**Finding the biaxial strain in the (0001) plane that gives Ti3Nb2C2N3 (R3m) the wanted volume per atom**

To find the biaxial strain in the (0001) plane that brings the volume per atom of Ti3Nb2C2N3 (R3m) to 10.31 Å³, within a tolerance of 0.01 Å³, a sequence of PBE calculations was run with Quantum ESPRESSO. Because runs can be performed only at 0, +0.75, +1.5 and +2.25 %, the discussion that follows is confined to these settings.

Starting at +1.5 %, one obtains 10.50 Å³.

The result so far was too high, and since stretching a crystal usually gives it more volume, the next run used 0 %, which gave 10.31 Å³. As this result falls within the tolerance around the target of 10.31 Å³, the search stopped at this point.